**Finding a crystal with a target maximum zone-centre phonon frequency without LO shift among crystals of four elements**

We searched 14 crystals of four elements for one with a maximum zone-centre phonon frequency without LO shift of 164.2 cm⁻¹, to within 20.0 cm⁻¹. Candidates were calculated one after the other with MACE-MPA-0 in MACE. The following table gives the known mean atomic mass of each candidate.

```
candidate           mean atomic mass (u)
LuScAl2O6 (P3m1)                    37.0
ScAlGa2O6 (P-6m2)                   30.7
Na2TiMoO6 (P4/mmm)                  28.6
Mn2AlInCo4 (R-3m)                   60.9
NbW2CN2 (Pm)                        83.4
Li5MoAs2N (P4/mmm)                  32.7
HfTi4Cr2N7 (R3m)                    40.9
MgZn2SnO4 (P3m1)                    42.2
NaSr2ClO6 (Fm-3m)                   33.0
ScIn6BN8 (P-42m)                    53.5
SrMnPbBi (I4/mmm)                  139.7
Be3HgTe2S2 (R3m)                    68.4
Ti3CoRuMo (P4mm)                    66.6
ZrNb3C2N2 (Pm)                      52.7
```

In earlier results for crystals of four elements, the mean atomic mass and the maximum zone-centre phonon frequency without LO shift mostly move in opposite directions, so that a higher mean atomic mass goes with a lower maximum zone-centre phonon frequency without LO shift. We use this to pick candidates.

1. We started with ZrNb3C2N2, which gives 527.9 cm⁻¹.
2. This is above the target, so we turned to NbW2CN2, whose mean atomic mass of 83.4 u is higher. Its result is 616.4 cm⁻¹.
3. For NbW2CN2, the value moved away from the target instead of toward it. Clearly the mean atomic mass is not the only factor, but the search goes on. Since the result is too high, we moved to a higher mean atomic mass and calculated SrMnPbBi (139.7 u), obtaining 151.7 cm⁻¹.

With this result, the crystal is identified after three runs.